This memo tracks a search on TiCl2F2 (Cmmm). The share of Cl replaced by Br is varied until the mean nearest-neighbour distance is 2.0569 Å within 0.0030 Å. All runs use PET-MAD-S 1.6+D3(BJ) in UPET 0.3.1. Results can be obtained only for 0, 33.3, 66.7, 83.3 and 100 %.

The first run is at 33.3 %. It gives 2.0768 Å. Too high, and one point cannot show the trend. Second run at 66.7 %: 2.0988 Å. A linear estimate puts the target near 3 %. The run at 0 %, the nearest available, gives 2.0554 Å. That meets the target of 2.0569 Å within the tolerance. No further runs are needed.